Finding the biaxial strain in the (0001) plane that gives AlInAs2 (R3m) a target strain normal to the plane

Using PET-OMAD-S in UPET, we looked for the biaxial strain in the (0001) plane at which the strain normal to the plane of AlInAs2 (R3m) equals 1.426 % to within 0.100 %. Only the settings -2.4, -1.2, +1.2 and +2.4 % are available for runs, so the search is limited to these.

The first run, at +2.4 %, gives -1.327 %. Our current value is too low. Physics points the way here: a crystal that is stretched in a plane usually gets thinner across it. Following that, we moved to +1.2 % and obtained -0.669 %. From a straight line through the previous two points, the target should lie at roughly -2.6 %. Running at the nearest setting, -2.4 %, gives 1.480 %. With that, the result sits within the tolerance of the target, and the search closes after three runs.